# Tuning the mean nearest-neighbour distance of InAlN2 (R-3m) by biaxial strain in the (0001) plane

The aim is to find the biaxial strain in the (0001) plane at which the mean nearest-neighbour distance of InAlN2 (R-3m) reaches 2.1795 Å, within 0.0010 Å. Calculations with optB88-vdW in SIESTA answer this. Only the settings -0.5, 0, +0.5 and +1 % were available for the runs.

A first calculation at +1 % returns 2.1860 Å. The value obtained so far is too high. Since stretching a crystal usually moves its atoms apart, the search moves to +0.5 %. This run gives 2.1793 Å. The result falls within the tolerance. In total, the search took two runs.